The question was at which strain along [001] under uniaxial stress the volume per atom of CoPd (Cmmm) reached 13.433 Å³, within 0.005 Å³. I answered it with calculations using MACE-MPA-0 in MACE 0.3.16. The calculations could only be run at -2, -1, 0, +1 and +2 %.

The first run, at 0 %, gave 13.375 Å³.
With the result too low, I used the fact that stretching a crystal usually gives it more volume to pick the side of the next step. +2 % gave 13.434 Å³.
That was within the tolerance of the target, so the search stopped there.